Below, 13 crystals that contain zinc are examined one at a time until one has a volume per atom within 0.600 Å³ of 13.169 Å³. Each volume per atom is calculated with optB88-vdW in SIESTA 5.4.2.

The table below gives the mean atomic mass of every candidate, which is known beforehand.

\begin{tabular}{lr}
\hline
candidate & mean atomic mass (u) \\
\hline
ZnCdO2 (I4\_1/amd) & 52.45 \\
MnZnO2 (Pmc2\_1) & 38.08 \\
MgZnO2 (P4/mmm) & 30.42 \\
ZnSn2Se3 (I4/mmm) & 89.95 \\
ZnSiP2 (I-42d) & 38.85 \\
ZnSn (I-4m2) & 92.04 \\
Zn4As2S (P4/mmm) & 63.35 \\
Na6ZnSn2 (C2/m) & 48.97 \\
Zn2SiO4 (Cmmm) & 31.83 \\
Mg2Zn2SeS3 (Amm2) & 44.32 \\
CaZnSn2 (P4/mmm) & 85.72 \\
ZnCu2Cl6 (C2/m) & 45.02 \\
LuZnSn (half-Heusler) & 119.69 \\
\hline
\end{tabular}

We rely on a trend seen in earlier results for crystals that contain zinc. Those with a higher mean atomic mass mostly have a larger volume per atom.

The search begins with ZnSiP2, and the result is 19.753 Å³.

The result lies above the target, so the search moves to a lower mean atomic mass. MgZnO2, at 30.42 u, gives 9.869 Å³.

From a linear estimate based on the last two results, the target should lie at a mean atomic mass of roughly 33.23 u. We take Zn2SiO4, whose mean atomic mass of 31.83 u is nearest, and get 9.958 Å³.

Since the value falls short of the target, MnZnO2 was taken next because of its higher mean atomic mass of 38.08 u. The result is 12.851 Å³.

This is the crystal we were looking for, and the search ends here.